## A search among crystals of space group R-3 that contain oxygen for a chosen basal-plane lattice thermal conductivity at 300 K

Here the question is which of 10 crystals of space group R-3 that contain oxygen reaches a basal-plane lattice thermal conductivity at 300 K of 13 W/(m K), give or take 1 W/(m K). The basal-plane lattice thermal conductivity at 300 K is computed for one candidate at a time, with PBEsol in VASP 6.6.1.

The table below gives the Debye temperature for each candidate, taken from earlier calculations.

```
candidate  elastic Debye temperature (K)
MgCdC2O6                             528
MgSnB2O6                             674
CdTiO3                               441
CdSnO3                               360
CaCdC2O6                             432
MgTiO3                               734
LiAlC2O6                             691
MgSnO3                               554
MgSiO3                               922
CsAlC2O6                             426
```

We can use a trend from earlier results for crystals of space group R-3 that contain oxygen: those with a higher Debye temperature mostly show a higher basal-plane lattice thermal conductivity at 300 K. The search begins with CdSnO3, for which the basal-plane lattice thermal conductivity at 300 K is 8 W/(m K). The value is too low. MgCdC2O6, whose Debye temperature is higher at 528 K, comes next and gives 6 W/(m K). With MgCdC2O6, the result moved the wrong way. The rule of thumb is only a rough guide, and the Debye temperature is not all that matters. We carry on. Since the result is below the target, the next candidate should have a higher Debye temperature. We choose LiAlC2O6 (691 K), which gives 12 W/(m K). This crystal therefore meets the target of 13 W/(m K), and the search is complete.